We search 12 crystals of space group I-42m for a bulk modulus of 50.5 GPa, within 4.0 GPa. Candidates are calculated one by one with r2SCAN in VASP.

From earlier calculations, the candidates have these formation energies:

| candidate | formation energy (eV/atom) |
|---|---|
| In4GeSb2Te | -0.243 |
| Ga2CdGeAs4 | -0.294 |
| BeAg2SnS4 | -0.517 |
| In2CdSnP4 | -0.270 |
| BeAg2PbS4 | -0.399 |
| Al4CN2O | -1.560 |
| In2CdSnAs4 | -0.298 |
| Al4SeCN2 | -0.924 |
| Au2HgSiTe4 | -0.074 |
| BeAg2GeS4 | -0.490 |
| In4AsP3 | -0.374 |
| Mg2InCuS4 | -1.139 |

Earlier results for crystals of space group I-42m link the two properties: a higher formation energy usually means a lower bulk modulus. We use this to choose. Starting with In2CdSnP4, we obtain 66.8 GPa. That is too high. So we take a crystal with a higher formation energy: Au2HgSiTe4, at -0.074 eV/atom. It gives 51.9 GPa. That matches the target of 50.5 GPa. The search ends here.